Picking a crystal from crystals that contain magnesium to match a set Debye temperature

Here I look among 12 crystals that contain magnesium for one with a Debye temperature of 442.81 K within 20.00 K, calculating each candidate in turn with SevenNet-0 in SevenNet 0.13.0.

From earlier calculations, the candidates have the following volumes per atom.

\begin{tabular}{lr}
\hline
candidate & volume per atom (Å³) \\
\hline
Mg2Zn3O5 (I-4m2) & 12.369 \\
Mg5SeS4 (I4/mmm) & 18.501 \\
MgAl3GaCdO8 (R3m) & 10.562 \\
MgZnSiGeO6 (R3) & 9.719 \\
Mg2Sb2O7 (C2/m) & 14.271 \\
MgO (rock salt) & 9.627 \\
Mg2GeSnO6 (R3) & 10.901 \\
MgSiSnO5 (Amm2) & 11.565 \\
Mg2SiGeSe6 (R3) & 22.438 \\
MgSiP2 (I-42d) & 21.201 \\
MgBeO2 (P3m1) & 9.597 \\
Li4Mg2Sn2SeS7 (P1) & 23.323 \\
\hline
\end{tabular}

Among crystals that contain magnesium, a larger volume per atom has mostly gone with a lower Debye temperature in earlier results, and this guides my choice.

I begin with Mg2Sb2O7 and get a Debye temperature of 382.28 K. The value is too low, so the next candidate is Mg2Zn3O5, with a smaller volume per atom of 12.369 Å³. It yields 442.25 K. That is within tolerance: 442.25 K for Mg2Zn3O5. I made two runs to get here.